### Finding the share of Cl replaced by Br at which CdCl2 (R-3m) reaches a wanted volume per atom

We look for the share of Cl replaced by Br at which CdCl2 (R-3m) has a volume per atom of 27.273 Å³ (to within 0.200 Å³), using PBE+D3(BJ) in VASP. Runs can be performed at 0, 33.3, 50, 83.3 and 100 %, but not at any intermediate setting.

Starting at 0 %, we obtain 25.010 Å³.

A value that is too low at an end setting leaves only one direction open. Moving that way, we try 50 % next and find 27.177 Å³.

This lies within the tolerance, which completes the search.